Which of 11 crystals of three elements comes to an entropy at 298 K of 55.7 J/(K·mol of atoms), within 1.0 J/(K·mol of atoms), was determined through successive PET-OMAD-S calculations in UPET 0.3.1, one candidate per run.

Values of the volume per atom from earlier calculations are available for all candidates and are given in the table.

```json
[
  {"candidate": "CuInS2", "structure": "I-42d", "volume per atom (Å³)": 20.767},
  {"candidate": "ZrHf2C3", "structure": "I4/mmm", "volume per atom (Å³)": 12.410},
  {"candidate": "LiInSi", "structure": "half-Heusler", "volume per atom (Å³)": 19.920},
  {"candidate": "LiTaO3", "structure": "P6_322", "volume per atom (Å³)": 9.759},
  {"candidate": "KLiTe", "structure": "P4/nmm", "volume per atom (Å³)": 29.021},
  {"candidate": "InAgSe2", "structure": "R-3m", "volume per atom (Å³)": 21.664},
  {"candidate": "ScAlCu2", "structure": "Heusler", "volume per atom (Å³)": 14.374},
  {"candidate": "Ga2PN", "structure": "P-4m2", "volume per atom (Å³)": 15.352},
  {"candidate": "Zr2TiN3", "structure": "I4/mmm", "volume per atom (Å³)": 11.056},
  {"candidate": "Al2SbAs", "structure": "P-4m2", "volume per atom (Å³)": 25.904},
  {"candidate": "BaSr2Hg3", "structure": "P-3m1", "volume per atom (Å³)": 31.503}
]
```

In earlier results for crystals of three elements, the volume per atom and the entropy at 298 K mostly rise together, and this relation guided which candidate came next.

A calculation for Al2SbAs, the first candidate, yields 30.6 J/(K·mol of atoms). The result lies below the target, and the search moves to a larger volume per atom. For BaSr2Hg3 (31.503 Å³) the calculation yields 56.1 J/(K·mol of atoms). This crystal is therefore the one that was sought, and the search ended there.